Searching germanium-doped crystals for a target maximum gap near the Fermi level

Which of 13 germanium-doped crystals has a maximum gap near the Fermi level of 0.28 eV, within 0.04 eV? The maximum gap near the Fermi level is calculated with rVV10 in the unnamed plane-wave code, one candidate at a time.

Earlier calculations give the following distance to the site's neighbours for each of the candidates.

```
candidate  crystal structure                      defect  mean distance to neighbours (Å)
Al2SbP                 P-4m2  Ge-doped, cell of 32 atoms                           2.4731
SnS2               CdI2 type  Ge-doped, cell of 27 atoms                           2.5054
GaS                     R-3m  Ge-doped, cell of 28 atoms                           2.5129
HgCN2                 P2_1/c  Ge-doped, cell of 32 atoms                           1.9774
Bi2Te3                  R-3m  Ge-doped, cell of 35 atoms                           3.1175
Sn3F8                 P2_1/c  Ge-doped, cell of 44 atoms                           1.8495
TiPBr                   P3m1  Ge-doped, cell of 27 atoms                           2.6157
WS2                 P6_3/mmc  Ge-doped, cell of 24 atoms                           2.7748
PdN2O6                P2_1/c  Ge-doped, cell of 36 atoms                           1.7298
ZrS2               CdI2 type  Ge-doped, cell of 27 atoms                           2.8692
WTe2                P6_3/mmc  Ge-doped, cell of 24 atoms                           2.5408
Al4Se3S                 P3m1  Ge-doped, cell of 32 atoms                           2.5734
SiS2               CdI2 type  Ge-doped, cell of 27 atoms                           2.4198
```

Since earlier results for germanium-doped crystals show that those with a larger distance to the site's neighbours mostly have a smaller maximum gap near the Fermi level, the distance to the site's neighbours of each candidate offered a guide to where its maximum gap near the Fermi level would lie.

The first result is that of Ge-doped SiS2: 1.06 eV.

The result is too high. Turning to a larger distance to the site's neighbours, the next candidate is Ge-doped ZrS2 (2.8692 Å), which gives 0.54 eV.

According to a straight line through the last two results, a distance to the site's neighbours of about 3.0939 Å should meet the target. The closest of the remaining crystals is Ge-doped Bi2Te3, with 3.1175 Å, which gives 0.27 eV.

This is the crystal sought, since its result meets the target of 0.28 eV.